The aim is to find the share of Cd replaced by Zn at which the mean nearest-neighbour distance of Cd5SeS4 (Imm2) equals 2.3382 Å to within 0.0040 Å. Calculations were performed with PBEsol in VASP. Within this data set, the setting takes the values 0, 20, 60, 80 and 100 % only.

A first run was made at 100 %. It gives 2.3298 Å. An end setting was used first and its value is too low. Only one side is left to search, and 80 % comes next, with 2.3488 Å. Neither 80 % nor 100 %, which are neighbouring settings, gives a result within the tolerance of the target, although the target of 2.3382 Å lies between their results. The closer of the two is 100 %, at 2.3298 Å. The target would be reached at about 91 % on a straight line between them.